To find at which biaxial strain in the (0001) plane the minimum direct gap of BN (P-6m2) comes to 5.834 eV, within 0.010 eV, we ran calculations with HSE06@PBE in GPAW. All calculations used structures that had been relaxed beforehand with rev-vdW-DF2. Calculations can be run only at the following settings: 0, +1, +2 and +3 %.

At +3 %, the first calculation gives 5.582 eV. The starting setting sat at the edge of what is available, and the value it produced is too low. That leaves only settings on one side. Running +1 % next gives 5.750 eV.

From the last two runs, a linear estimate places the target near 0.0 %. The run at 0 %, the nearest available setting, gives 5.832 eV. That is within the accepted range of the target, so the search finishes here.